Which of 15 silicon vacancies in crystals that contain silicon has a defect formation energy of 2.2 eV, within 0.5 eV? To answer this, PBEsol calculations in VASP 6.6.1 were run for one candidate at a time.

Earlier calculations had already given the outward shift of the neighbours for every candidate. These values are shown in the table.

| candidate | crystal structure | defect | mean outward shift of neighbours (Å) |
|---|---|---|---|
| SiB3 | Imma | Si vacancy (site 2 of 2), cell of 31 atoms | 0.203 |
| Si3As4 | P-43m | Si vacancy, cell of 27 atoms | -0.633 |
| HfCo2Si2 | I4/mmm | Si vacancy, cell of 24 atoms | -0.174 |
| Pd4SiGe | P-6 | Si vacancy (site 1 of 2), cell of 35 atoms | 0.034 |
| Si3SnO8 | Cmmm | Si vacancy (site 1 of 2), cell of 23 atoms | 0.150 |
| YIr2Si2 | P4/nmm | Si vacancy (5-fold site), cell of 29 atoms | -0.231 |
| HfTi3Si4 | Pm | Si vacancy (site 4 of 4), cell of 31 atoms | -0.025 |
| HfSi2N4 | R3m | Si vacancy (3-fold site), cell of 27 atoms | 0.364 |
| Pt2Si | P-62m | Si vacancy (9-fold site), cell of 26 atoms | -0.047 |
| SiGe2Sn3 | P3m1 | Si vacancy, cell of 23 atoms | -0.473 |
| NbWMoSi6 | Fmm2 | Si vacancy (next to 3 Mo, 1 Nb, 5 Si and 1 W), cell of 26 atoms | 0.003 |
| Ta2Si3C5 | R3m | Si vacancy (site 1 of 3), cell of 39 atoms | 0.175 |
| Li2Si | R-3m | Si vacancy, cell of 23 atoms | -0.334 |
| Al2SiO5 | P-1 | Si vacancy (site 1 of 2), cell of 31 atoms | 0.162 |
| WMo3Si8 | C2/m | Si vacancy (site 2 of 4), cell of 35 atoms | -0.021 |

Earlier data on silicon vacancies in crystals that contain silicon linked a larger outward shift of the neighbours with a higher defect formation energy in most cases. This relation, limited to silicon vacancies in crystals that contain silicon, directed the search.

1. First, the Si vacancy in NbWMoSi6 was calculated. Its defect formation energy came out as 3.3 eV.
2. Since the value exceeded the target, the Si vacancy in Pt2Si was chosen for its smaller outward shift of the neighbours of -0.047 Å. Its result was 0.9 eV.
3. Since the value fell short of the target, the Si vacancy in WMo3Si8 was chosen for its larger outward shift of the neighbours of -0.021 Å. Its result was 3.2 eV.
4. The result lay above the target. The next candidate, the Si vacancy in HfTi3Si4, had a smaller outward shift of the neighbours (-0.025 Å) and gave 3.0 eV.

Search outcome: no match after four runs. Expected outward shift of the neighbours of the wanted crystal, from the data and the search rule: -0.047 Å to -0.025 Å. Untried candidates in that range: none. Closest result: the Si vacancy in HfTi3Si4, 3.0 eV.